Target for Ru4SiGe3 (R3): a strain normal to the plane of 0.634 %, within 0.100 %. I vary the biaxial strain in the (0001) plane and calculate each setting with r2SCAN in VASP 6.6.1. I can only run the calculations at -2, -1, +1 and +2 %.

At +1 % the first run gives -0.542 %.

The value so far is too low. Since a crystal that is stretched in a plane usually gets thinner across it, I moved to -1 %, which gives 0.600 %.

This is close enough to 0.634 %, and the search ends.